## Searching crystals of space group Cm for a target band gap

Which of 13 crystals of space group Cm reaches a band gap of 2.0 eV, to within 0.1 eV? Candidates are calculated in turn with RPBE in GPAW 26.7.0. Geometries come from a separate, earlier relaxation with PBE. Known values of mean atomic mass for the candidates are as follows.

| candidate | mean atomic mass (u) |
|---|---|
| MnH4BrClO2 | 22.9 |
| Al2GaAsP2 | 43.4 |
| Pb3TeSeS | 143.4 |
| ScGaO3 | 32.5 |
| HfTi3O8 | 37.5 |
| Hf2Ta3WC6 | 96.3 |
| Al2CuAg | 56.3 |
| Cd4Se3S | 89.8 |
| K4P3Br3 | 48.9 |
| AlIn3O6 | 46.7 |
| Ti3Mo5CN7 | 45.8 |
| ZnCdSn4O6 | 62.4 |
| Ge3TeSeS | 76.1 |

Within crystals of space group Cm, those with a higher mean atomic mass have mostly shown a smaller band gap in earlier results, and the selection follows this rule.

Calculation starts with ScGaO3, whose band gap comes out at 2.8 eV. The next candidate, ZnCdSn4O6, has a higher mean atomic mass of 62.4 u, chosen because the last result was too high. Its result is 1.1 eV. Joining the last two points by a straight line gives about 46.6 u as the mean atomic mass for the target. Among those left, AlIn3O6 at 46.7 u is nearest, with a result of 1.0 eV. The result for AlIn3O6 moved away from the target, against the rule of thumb, so the mean atomic mass is not all that matters. The search continues. Since the result falls short of the target, the next choice is HfTi3O8, whose mean atomic mass of 37.5 u is lower. It yields 2.0 eV. The search therefore ends here, with this crystal as the one sought.